The question here is which shear strain between [010] and [100] brings the mean nearest-neighbour distance of MnZnNi2 (Pmmm) to 2.4600 Å, with a tolerance of 0.0020 Å. The runs were done with PBEsol in CP2K. We can run the calculations at 0, +1.5, +3 and +4.5 %, and at no other settings.

Our first run is at 0 %. It yields 2.4857 Å. Since the first run already used a setting at the edge of the range and gave too high a value, only one direction is left. The run with +1.5 % gives 2.4725 Å. A straight line through the two latest results hits the target at about +2.9 %. The closest setting is +3 %, with a result of 2.4594 Å. This meets the target of 2.4600 Å within the tolerance, so no further runs are needed. In total the search took three runs.